At which pressure does the lattice parameter a of GaCo4Ge3 (Pmc2_1) reach 3.745 Å, within 0.001 Å? Calculations with PET-OMat-S in UPET 0.3.1 answer this. Only the values 0, 1.5, 3, 4.5 and 6 GPa can be sampled in the calculations.

A first run at 0 GPa yields 3.767 Å. The value is too high at this point. We moved to 1.5 GPa, since pressure usually shortens the lattice parameters. The new value is 3.762 Å. From a straight line through the last two points, the target lies at about 6.6 GPa. The run at 6 GPa gives 3.745 Å. This is within the tolerance of the target. The search ends here.